Finding the right biaxial strain in the (0001) plane for a target mean nearest-neighbour distance in Al5As3P2 (R3m)

Using PBE+D3(BJ) in CP2K, I looked for the biaxial strain in the (0001) plane at which the mean nearest-neighbour distance of Al5As3P2 (R3m) equals 2.405 Å to within 0.001 Å. The settings available to me were limited to -1, -0.5, 0, +0.5 and +1 %.

At 0 %, the result is 2.400 Å.

So far the value was too low. It is well established that stretching a crystal usually moves its atoms apart, so the next setting to try was +0.5 %, and it gave 2.405 Å. Since this is within the tolerance, there was no need for another run.